### Selecting a crystal by transverse speed of sound from among crystals of space group P3m1

This workflow searches 12 crystals of space group P3m1 for a transverse speed of sound of 2.19 km/s, accepting results within 0.09 km/s. Each candidate is calculated in turn with PBEsol in VASP 6.6.1. For reference, the table below lists the volume per atom of every candidate, taken from earlier calculations.

```
candidate	volume per atom (Å³)
CaGaGeH	16.98
FeNiPt	12.60
Ga2InP3	21.80
SiGe3Sn2	26.16
Sn3TeSeS	26.84
VMoC	11.44
MgZnAsI	29.37
Zr2HfPb3O9	14.38
Ga6Sb2AsP3	23.23
Al2BSb3	25.49
TiSi3C4	10.97
MgCdS2	23.69
```

For crystals of space group P3m1, earlier calculations indicate that a lower transverse speed of sound mostly accompanies a larger volume per atom. The candidates are ranked accordingly. We begin with VMoC, which gives 4.47 km/s. As the value exceeds the target, a crystal with a larger volume per atom is chosen next. This is Sn3TeSeS, at 26.84 Å³, and the result is 2.27 km/s. This is the crystal the search was looking for, so it ends here.